PET-MAD-S 1.6 calculations in UPET locate the strain along [100] under uniaxial stress that gives HfTiO4 (P2_1/c) a uniaxial stress of −2.0 GPa, within 0.4 GPa. The setup permits calculations at -2, -1, +1 and +2 % and at no other settings.

A first calculation at +2 % returns 3.7 GPa.

The current result is too high, and more stretching needs more tensile stress. The search therefore tries +1 % next and obtains 1.9 GPa.

The straight line through the two latest runs hits the target at about −1.2 %. We take −1 %, the nearest setting, and obtain −1.9 GPa.

The result lies within the tolerance, which ends the search after three runs.